Our candidates are 15 crystals of space group C2. The goal is an effective hole mass of 0.6 mₑ, within 0.1 mₑ. Each calculation uses PBEsol in SIESTA and covers one crystal. Earlier calculations give the band gap of each candidate. Here they are.

```
candidate,band gap (eV)
Mg2Ge2SbAs2P,0.568
Zn2Cu4SiGeS8,1.038
B5Sb2AsN2,0.864
BaTi2O5,2.071
ZnGa4CdSe8,1.370
ZnIn4CdSe8,0.855
Si2Ge3PbN8,1.334
PtSn3Se2S6,0.768
V2CdHgO7,2.038
In2CdSe2S2,1.055
ZnHgSiSe2S2,1.181
Ge3Pb2C5,1.256
Zn2Ga3InTe8,1.014
Si3Pb2C5,1.620
Zn2GaIn3Te8,0.863
```

Earlier results give us a rule of thumb for crystals of space group C2. When the band gap is larger, the effective hole mass is mostly larger too. This guides which candidate we try.

We begin with ZnGa4CdSe8 and get 0.3 mₑ. This is too low, so we go to a crystal with a larger band gap. That is Si3Pb2C5, with 1.620 eV. Its result is 0.6 mₑ. That is close enough to 0.6 mₑ. This crystal is the one we wanted.